Dependence of the mean nearest-neighbour distance of CsPbBr3 (cubic perovskite) on share of Br replaced by Cl

At which share of Br replaced by Cl does CsPbBr3 (cubic perovskite) reach a mean nearest-neighbour distance of 3.1491 Å, within 0.0100 Å? This is determined by calculations with PET-OMAD-S in UPET 0.3.1. The permitted settings are 0, 33.3, 66.7 and 100 %. No other values can be requested.

At 0 %, the first calculation yields 3.1797 Å. 66.7 % is run second. The first run used an extreme setting and gave too high a value, which leaves only settings on one side. The value for 66.7 % is 3.0663 Å.

From the last two points, a straight line predicts the target at about 18 %. Running at 33.3 %, the nearest available value, gives 3.1087 Å. Result: no setting within the tolerance. Neighbouring settings 0 % and 33.3 % give values on either side of 3.1491 Å. The nearer one is 0 %, at 3.1797 Å. Interpolating linearly, 3.1491 Å would be reached at about 14 %.